The task is to find a crystal with a formation energy of −1.92 eV/atom among 12 crystals that contain potassium. A result within 0.09 eV/atom counts. We run PBEsol in VASP 6.6.1, one candidate at a time. Earlier calculations give the mean nearest-neighbour distance of each candidate. They are listed below.

```
candidate          mean nearest-neighbour distance (Å)
Cs3KPd2Cl8 (Fmmm)                               2.6106
K4Na4AsPCl2 (Pm)                                2.9960
RbK3Cl4 (Pm-3m)                                 3.1670
K2AgRuF6 (Fm-3m)                                2.2381
KBe2BH2O3 (R32)                                 1.5591
KZr2TiO6 (P4/mmm)                               2.1694
K4AgAuSbP (Cm)                                  2.9207
K2OsBr6 (Fm-3m)                                 2.7272
KTiPBr (R3m)                                    2.7083
KBaTiNbO6 (F-43m)                               2.1497
K6Au2Si5Ge3 (Pm)                                2.7674
KPt2S3 (R-3m)                                   2.4871
```

In earlier results for crystals that contain potassium, mean nearest-neighbour distance and formation energy mostly rise together. So we pick candidates by their mean nearest-neighbour distance.

We begin with KPt2S3. Its calculated formation energy is −0.71 eV/atom. Since the value exceeds the target, the next candidate should have a smaller mean nearest-neighbour distance. This is KBaTiNbO6, at 2.1497 Å, which yields −2.95 eV/atom. A linear estimate from the last two results points to a mean nearest-neighbour distance near 2.3048 Å. The closest remaining candidate is K2AgRuF6, with 2.2381 Å. Its result is −1.94 eV/atom. This crystal meets the target, −1.92 eV/atom, and we stop after three runs.